Search among 8 films with (11-20) faces for one with an electron affinity of 4.26 eV, with a tolerance of 0.08 eV. The electron affinity of each candidate is calculated in turn, with LDA in GPAW. No relaxation was part of these runs. The structures had already been relaxed with PBEsol. The table below collects the band gap of each candidate, known from previous calculations.

```
candidate,crystal structure,film,band gap (eV)
Na4H2ICl(11-20),–,"7 Å, I at the surface",3.142
Mg2BrCl3(11-20),P-6m2,8.6 Å,2.711
GaInSbP(11-20),P3m1,4.2 Å,1.343
GaIn2Sb3(11-20),P3m1,4.5 Å,1.050
Na3I2Br(11-20),P-6m2,8.6 Å,3.426
Mg2PCl(11-20),P-6m2,11.2 Å,1.341
In2SbAs(11-20),R3m,6.7 Å,0.194
CsLuS2(11-20),P6_3/mmc,9.9 Å,1.946
```

Among films with (11-20) faces, a larger band gap has mostly gone with a smaller electron affinity in earlier results, so the choice is made with that in mind.

1. First candidate: CsLuS2(11-20), with an electron affinity of 2.20 eV.
2. Since this falls short, a candidate with a smaller band gap is chosen: In2SbAs(11-20) (0.194 eV), which returns 4.75 eV.
3. The result lies above the target, so the search moves to a larger band gap. GaIn2Sb3(11-20), at 1.050 eV, gives 3.82 eV.

Search closed without a result. The target was 4.26 eV, and from the completed runs and the search rule the band gap needed falls between 0.194 eV and 1.050 eV. For the candidates still untried, every band gap lies outside that range. GaIn2Sb3(11-20)'s result of 3.82 eV came closest.